The task is to find, among 10 crystals that contain oxygen, a crystal whose band gap is 8.60 eV within 0.20 eV. The calculations use r2SCAN+D4 in the unnamed plane-wave code. They are done one candidate at a time. The table gives the known mean atomic mass of each candidate:

| candidate | structure | mean atomic mass (u) |
|---|---|---|
| Ag2O | Pn-3m | 77.25 |
| CsNO3 | Pmmn | 38.98 |
| TiO2 | I4_1/amd | 26.62 |
| MgV2O6 | C2/m | 24.69 |
| Ag2O3 | Fdd2 | 52.75 |
| BeO | wurtzite | 12.51 |
| SiO2 | C2/c | 20.03 |
| Ga2O3 | corundum | 37.49 |
| Cu2O | Pn-3m | 47.70 |
| Na2MoO4 | spinel | 29.42 |

Among crystals that contain oxygen, a higher mean atomic mass mostly goes with a smaller band gap. Earlier results show this. It guides which candidate to try next.

The first candidate is MgV2O6. Its band gap comes out as 2.98 eV. The result is too low. BeO has a lower mean atomic mass, namely 12.51 u. It comes out at 8.64 eV. This crystal is the one sought. The search took two runs.